### Finding the shear strain between [100] and [010] that gives TiS3 (P2_1/m) its target minimum direct gap

This memo tracks a search: for TiS3 (P2_1/m), what shear strain between [100] and [010] brings the minimum direct gap to 0.671 eV within 0.009 eV? Each run uses MGGAC in VASP. The geometries were taken as relaxed with HSE06+D3, a different method from the one used for these results. Keep in mind that the calculations can only be done at 0, +1.8, +3.6 and +5.4 %.

The first run, at 0 %, gives 0.705 eV. Run one was already at the end of the range, and the value was too high. That leaves one direction to go, so the next run used +1.8 %. Result: 0.670 eV. That is inside the tolerance, so the search stops here after two runs.